**Finding the biaxial strain in the (001) plane that gives Ti3Pt3SiGe2 (I-4m2) the desired mean nearest-neighbour distance**

Calculations with PET-OMAD-S in UPET 0.3.1 were used to determine at which biaxial strain in the (001) plane the mean nearest-neighbour distance of Ti3Pt3SiGe2 (I-4m2) comes to 2.552 Å, within 0.002 Å. Runs are available at 0, +1.5, +3 and +4.5 % and at no other settings, which means the setting in question can only be one of these.

The initial run is made at 0 % and gives 2.542 Å. It is known that stretching a crystal usually moves its atoms apart. With the current value too low, this pointed the search toward +1.5 %, and the run there gave 2.553 Å. The run at +1.5 %, with 2.553 Å, meets the target of 2.552 Å, and the search ends after two runs.